### Locating a desired density of states near the Fermi level among crystals of three elements

This section looks among 10 crystals of three elements for one whose density of states near the Fermi level lies within 0.01 states/eV per atom of 0.49 states/eV per atom. Each candidate was calculated in turn with LDA+SOC in GPAW. All structures had first been relaxed using rev-vdW-DF2. For all candidates the mean atomic mass is known beforehand, as shown here.

| candidate | structure | mean atomic mass (u) |
|---|---|---|
| TaReS4 | P-6m2 | 82.6 |
| TaReTe4 | P-6m2 | 146.3 |
| TaMoTe4 | P-6m2 | 131.2 |
| ZrMoTe4 | P-6m2 | 116.3 |
| ReWTe4 | P-6m2 | 146.7 |
| TaMoSe4 | P-6m2 | 98.8 |
| TaMoS4 | P-6m2 | 67.5 |
| TaWS4 | P-6m2 | 82.2 |
| Ga2Ge2S5 | P-3m1 | 49.4 |
| TaWTe4 | P-6m2 | 145.9 |

Among crystals of three elements, a higher mean atomic mass has mostly gone with a higher density of states near the Fermi level in earlier results. This guided the choice of candidates.

A first calculation for ZrMoTe4 gave 0.37 states/eV per atom. This is too low, so I turned to a crystal with a higher mean atomic mass: TaWTe4, whose mean atomic mass is 145.9 u. It gave 0.51 states/eV per atom. As the result was above the target, the next candidate needed a lower mean atomic mass. TaMoTe4, with 131.2 u, gave 0.50 states/eV per atom. This crystal is the one that was sought, and the search ended after three runs.